Question for this entry: at which biaxial strain in the (0001) plane does the volume per atom of Al4GaP5 (R3m) come to 22.0 Å³ (within 0.1 Å³)? I answer it with GFN1-xTB runs in tblite. For this, I am restricted to runs at 0, +1, +2 and +3 %.

The first run, at 0 %, gives 21.6 Å³. Result is too low. From physics, stretching a crystal usually gives it more volume. Next I ran +2 %, and it gave 22.3 Å³. The linear estimate from the last two runs is about +1.1 %. I used +1 %, the closest setting, and got 22.0 Å³. That matches 22.0 Å³ within tolerance. Done.

All runs from this entry, in the order I carried them out, are in the table below.

| strain (%) | volume per atom (Å³) |
|---|---|
| 0 | 21.6 |
| 2 | 22.3 |
| 1 | 22.0 |